Which of 16 crystals that contain tantalum has a refractive index of 2.52, within 0.02? The refractive index is determined for one candidate at a time with VASP 6.6.1 using PBEsol.

The table below lists the band gap of each candidate, taken from earlier calculations.

| candidate | structure | band gap (eV) |
|---|---|---|
| CaTa2O6 | P-31m | 4.157 |
| LiTaO3 | Cmcm | 3.645 |
| TaTl3Se4 | I-43m | 2.008 |
| Ca2TaAlO6 | Fm-3m | 3.536 |
| ScTaO4 | Pc | 2.941 |
| YTaGe2O8 | I-4 | 3.393 |
| YTaSi2O8 | I-4m2 | 3.440 |
| Ta2MoO8 | Cmm2 | 1.264 |
| LuTa2AlO8 | Immm | 2.472 |
| TaInO4 | P2/c | 3.601 |
| LuTaO4 | C2/c | 3.893 |
| TaSbO4 | Pmn2_1 | 2.048 |
| Cs2TaNbO6 | Fm-3m | 1.523 |
| KTaO3 | cubic perovskite | 2.081 |
| BaSrScTaO6 | F-43m | 3.068 |
| KNaTaNbO6 | F-43m | 1.828 |

Earlier results for crystals that contain tantalum point to a common trend: where the band gap is larger, the refractive index is mostly lower. This relation guided the choice of candidates. The search starts with TaInO4, for which the calculation gives 2.22. Because the last value is too low, ScTaO4 is chosen next for its smaller band gap of 2.941 eV, yielding 2.37. A straight line through the last two results puts the target at a band gap of about 2.281 eV. Of the remaining candidates, LuTa2AlO8 comes nearest with 2.472 eV, and it gives 2.21. Contrary to the guiding rule, the result for LuTa2AlO8 lies further from the target, so factors other than the band gap also play a part. Because the last value is too low, Ta2MoO8 is chosen next for its smaller band gap of 1.264 eV, yielding 2.51. This crystal is therefore the one that was sought, and the search ended there.